Matching a required volume per atom within a set of crystals of space group R3m

Our goal is a crystal with a volume per atom of 11.0 Å³, allowing 0.6 Å³ either way. There are 12 crystals of space group R3m to choose from, and each calculation, done with PBE in Quantum ESPRESSO, covers one of them.

The candidates and their known mean atomic mass are as follows.

| candidate | mean atomic mass (u) |
|---|---|
| La2AgIrSb2 | 136.91 |
| Al4GaN5 | 24.77 |
| CoCuSeO | 54.36 |
| CaPt3PbO8 | 73.89 |
| Si9Sn | 37.15 |
| ScBiO3 | 60.39 |
| Li3ZnSn | 40.98 |
| Ga5SbAs2P2 | 68.22 |
| Hg6PbS7 | 116.80 |
| ZnCdBrN | 67.93 |
| Al4BAs5 | 49.33 |
| CsGeI3 | 117.25 |

For crystals of space group R3m, earlier results show the mean atomic mass and the volume per atom mostly rising together, so a higher mean atomic mass suggests a larger volume per atom. That guides our choice.

The first candidate is ScBiO3. Its volume per atom comes out as 15.1 Å³.

Since the result exceeds the target, the next candidate has a lower mean atomic mass. This is Li3ZnSn (40.98 u), which gives 17.0 Å³.

The value for Li3ZnSn went the wrong way. This shows that the mean atomic mass is only a rough guide. Since the result exceeds the target, the next candidate has a lower mean atomic mass. This is Al4GaN5 (24.77 u), which gives 10.9 Å³.

This crystal fits the target, and the search is done.